The question is at which pressure the density of ScNi2 (cubic Laves) reaches 6.82 g/cm³. A tolerance of 0.02 g/cm³ is allowed. Calculations with PBEsol in VASP 6.6.1 answer it. The search is limited to the settings 0, 2.5, 5 and 10 GPa.

First run: at 5 GPa, the value is 7.03 g/cm³.

The value so far is too high. We know that pressure raises the density. The next setting is therefore 2.5 GPa. It gives 6.93 g/cm³.

Draw a straight line through the last two points. It meets the target near −0.2 GPa. At 0 GPa, the closest setting, we get 6.82 g/cm³.

This matches the target of 6.82 g/cm³ within the tolerance. The search ends after three runs.